# Setting the band gap of Ba3ZrTi2O9 (P4mm) through the strain along [100] under uniaxial stress

At what strain along [100] under uniaxial stress does Ba3ZrTi2O9 (P4mm) reach a band gap of 1.806 eV, to within 0.005 eV? I run optB88-vdW calculations in CP2K to answer that. These values use structures that I first relax with PBEsol. The available runs cover 0, +1, +2 and +3 %, with nothing in between.

My first run is at +1 %. It gives 1.775 eV. That falls short of the target, but one run alone does not show which way to go. At +3 % I get 1.699 eV.

The linear estimate from the last two runs puts the target at about +0.2 %. At 0 %, the closest setting I can use, the value is 1.804 eV. That meets the target: at 0 % the value is 1.804 eV, after three runs in all.

The table below lists all the runs I describe above, in the order I ran them.

\begin{tabular}{lr}
\hline
strain (\%) & band gap (eV) \\
\hline
1 & 1.775 \\
3 & 1.699 \\
0 & 1.804 \\
\hline
\end{tabular}